### Using the pressure to bring the lattice parameter c of TaCo2Ir (P4/mmm) to a chosen value

What we set out to find was the pressure that brought the lattice parameter c of TaCo2Ir (P4/mmm) to 3.6782 Å within 0.0060 Å, using PET-MAD-S 1.6 calculations in UPET. Only the settings 0, 5, 10 and 15 GPa are admissible for the calculations.

Our first try was at 0 GPa, which came out at 3.6937 Å.

Since pressure usually shortens the lattice parameters, and our value was too high, we went to 5 GPa next. It came out at 3.6654 Å. No available setting gave a result within the tolerance of the target. The two neighbours 0 GPa and 5 GPa straddled 3.6782 Å, and 5 GPa was the closer of them, with 3.6654 Å. A straight line through both results crossed the target near 2.7 GPa.